Goal: find a crystal among 9 crystals that contain iron with a net spin moment per atom of 0.85 μB ± 0.05 μB. Each candidate gets its own r2SCAN run in VASP. These runs start from structures that PBE had already relaxed.

Earlier calculations give the density of states near the Fermi level of every candidate, listed below.

| candidate | structure | DOS within 0.2 eV of the Fermi level (states/eV per atom) |
|---|---|---|
| FeIr3 | Cu3Au type | 0.84 |
| LiFeAs | P4/nmm | 0.49 |
| Zr2FeCo3 | R-3m | 0.91 |
| Fe5Pd | P-6m2 | 0.97 |
| Fe2Ni3Pd2Pt | Pmm2 | 0.64 |
| FeCo3 | P-3m1 | 0.93 |
| Fe2Pd3 | I4/mmm | 0.79 |
| FeNiAu2 | P4/mmm | 0.60 |
| Fe2Si | P-3m1 | 0.76 |

Earlier results for crystals that contain iron show that those with a higher density of states near the Fermi level mostly have a larger net spin moment per atom as well. That guides which candidate to try.

1. First candidate: LiFeAs. Its net spin moment per atom comes out at 0.72 μB.
2. The result is below the target, so the next candidate should have a higher density of states near the Fermi level. FeNiAu2 has 0.60 states/eV per atom and comes out at 0.86 μB.

So this crystal is the one, and no further candidates need checking.